Let's find a crystal among 9 films with (11-20) faces whose ionisation energy is 5.62 eV, within 0.08 eV. We run VASP 6.6.1 with SCAN on one candidate at a time. The geometry of each crystal comes from an earlier relaxation with LDA. The table below lists the band gap for each candidate, taken from earlier calculations.

```
candidate        crystal structure    film  band gap (eV)
CaBe2As2(11-20)              P-3m1  11.4 Å           1.33
SnPbTe2(11-20)                R-3m   8.9 Å           0.66
CdHgSeS(11-20)                P3m1   8.4 Å           1.55
B2PN(11-20)                    R3m   8.6 Å           0.45
ScInO3(11-20)                  R3c   5.4 Å           2.66
ScAlN2(11-20)                P-6m2   7.0 Å           1.45
Zn5TeSe4(11-20)                R3m   8.0 Å           2.31
Mg4Se3S(11-20)                 R3m  10.3 Å           3.48
Cs2ICl(11-20)                 R-3m  10.0 Å           4.39
```

To choose the next candidate, we lean on earlier results for films with (11-20) faces, which show that those with a larger band gap mostly have a higher ionisation energy. Starting with ScAlN2(11-20), the ionisation energy is 3.50 eV. With the value below the target, Mg4Se3S(11-20) is tried next for its larger band gap of 3.48 eV. The result is 6.45 eV. From the last two results, a straight line says we need a band gap of roughly 2.91 eV. Among the remaining crystals, ScInO3(11-20) is nearest with 2.66 eV. Its result is 6.17 eV. The result exceeds the target. The next choice, CdHgSeS(11-20), has a smaller band gap of 1.55 eV and gives 5.90 eV. Let's take stock after four runs. Going by the results so far and the rule we used to steer the search, the crystal we want should have a band gap between 1.45 eV and 1.55 eV. None of the candidates we haven't tried yet falls in that window, so the search ends here without a match. The closest we got was CdHgSeS(11-20), at 5.90 eV.